A crystal with a target elastic constant C44 among elemental crystals

This section asks which of 11 elemental crystals reaches an elastic constant C44 of 85.6 GPa, to within 3.0 GPa. Candidates are calculated one by one with MACE-MPA-0 in MACE.

For each candidate, the mean nearest-neighbour distance is available from earlier calculations. The table that follows gives these values.

```
candidate,structure,mean nearest-neighbour distance (Å)
Cu,hcp,2.57
Tc,fcc,2.75
Sb,Pm-3m,3.11
Sn,I4_1/amd,3.08
Ta,bcc,2.87
Na,bcc,3.62
Sc,bcc,3.17
Li,fcc,3.05
Bi,R-3m,3.09
Rb,bcc,4.86
Mn,bcc,2.43
```

For elemental crystals, earlier results link mean nearest-neighbour distance and elastic constant C44. Those with a larger mean nearest-neighbour distance mostly have a lower elastic constant C44. This relation guides the choice.

Beginning with Mn, the calculated elastic constant C44 is 130.5 GPa. Since the result lies above the target, a crystal with a larger mean nearest-neighbour distance is taken next: Sc, at 3.17 Å, which gives 19.3 GPa. A straight line through the last two results puts the target at a mean nearest-neighbour distance of about 2.73 Å. Of the crystals left, Tc comes nearest (2.75 Å) and gives 87.6 GPa. This crystal is therefore the one that was sought.